Goal: find the biaxial strain in the (001) plane that gives Li2ZrO3 (C2/c) a mean nearest-neighbour distance of 2.1122 Å, to within 0.0020 Å. Each run is a MACE-MPA-0+D3(BJ) calculation in MACE 0.3.16. Calculations exist for -3, -1.5, 0, +1.5 and +3 % and for no other settings.

At 0 %, the first run gives 2.0963 Å. So far the result is too low. We know that stretching a crystal usually moves its atoms apart. This points to +3 %, which gives 2.1127 Å.

The result meets the tolerance. We stop here. For exactly 2.1122 Å, interpolation gives about +2.91 %.